A target minimum optical phonon frequency among crystals of the Cu3Au type

There are 12 crystals of the Cu3Au type to choose from. We look for one with a minimum optical phonon frequency of 117.1 cm⁻¹, within 4.0 cm⁻¹, calculating one candidate at a time with LDA in the unnamed code.

The volume per atom of each candidate has been calculated before. The table that follows reports these results.

```
candidate  volume per atom (Å³)
GaPt3                      14.4
TiPt3                      14.5
GaNi3                      10.6
TaPt3                      15.1
ThRh3                      16.5
CrPt3                      14.1
ThPt3                      17.9
GaCu3                      11.6
Ni3Cu                      10.2
GaAg3                      15.8
FePt3                      14.0
AlPt3                      14.3
```

Among crystals of the Cu3Au type, a larger volume per atom has in earlier results mostly gone together with a lower minimum optical phonon frequency. The search draws on this tendency. The first candidate is TaPt3. Its minimum optical phonon frequency comes out as 106.3 cm⁻¹. This is too low, so a crystal with a smaller volume per atom comes next. It is TiPt3, with a volume per atom of 14.5 Å³, and it gives 108.3 cm⁻¹. By a linear estimate from the last two results, the target corresponds to a volume per atom near 11.9 Å³. The closest remaining candidate is GaCu3 (11.6 Å³), which yields 161.2 cm⁻¹. The last two results define a straight line. It reaches the target at a volume per atom of roughly 14.0 Å³, so FePt3, at 14.0 Å³, is next. Its value is 114.0 cm⁻¹. This meets the target of 117.1 cm⁻¹ within the tolerance. The crystal sought has been found after four runs.